Which of 9 films with (010) faces has an ionisation energy of 4.247 eV, within 0.100 eV? We calculate the ionisation energy for one candidate at a time. Each run uses HSE06 in Quantum ESPRESSO. The atomic positions and cells had already been relaxed with r2SCAN. We start from known values. The table shows the band gap of each candidate, taken from earlier calculations.

```
candidate     crystal structure    film  band gap (eV)
CsCN(010)                  Amm2   8.6 Å           6.00
YScO3(010)               P2_1/m   7.5 Å           4.49
Sr2PdO3(010)               Immm   4.0 Å           2.11
Sr3P4(010)                 Fdd2   4.3 Å           2.00
CaC2(010)                  C2/c   8.2 Å           3.43
La3SiI5(010)                P-1   8.7 Å           1.00
TiO2(010)                  Pbca   9.2 Å           4.10
TiSiO4(010)              Pmc2_1  15.3 Å           4.72
NaHS(010)                P2_1/m   9.0 Å           4.21
```

The choice is guided by earlier results for films with (010) faces. In those, the band gap and the ionisation energy mostly increase together. A larger band gap therefore points to a higher ionisation energy.

1. We start with CaC2(010). The result is 6.210 eV.
2. This is too high. So we pick a crystal with a smaller band gap: Sr3P4(010), with 2.00 eV. It gives 3.561 eV.
3. The last two results give a linear estimate. The target should lie at a band gap of about 2.37 eV. Among those left, Sr2PdO3(010) is closest at 2.11 eV. It yields 4.258 eV.

This is the crystal we were looking for. The search stops here.